To find the biaxial strain in the (0001) plane at which MgZn4S5 (R3m) had a minimum direct gap of 1.837 eV, within 0.010 eV, a series of PBE+D4 calculations was run in CP2K 2026.2. The crystal structures had been relaxed with PBE before these calculations were made. Runs were possible at -1.5, 0, +1.5 and +3 % and at no intermediate or further settings.

The search began at 0 %, which gave 2.103 eV. The value was too high. Since one run alone did not show which way to go, a second run followed at +1.5 %, giving 1.996 eV. A linear estimate from the last two runs put the target at about +3.7 %, so the next run was made at the nearest available setting, +3 %. It gave 1.837 eV. This was within the tolerance, and the search ended there.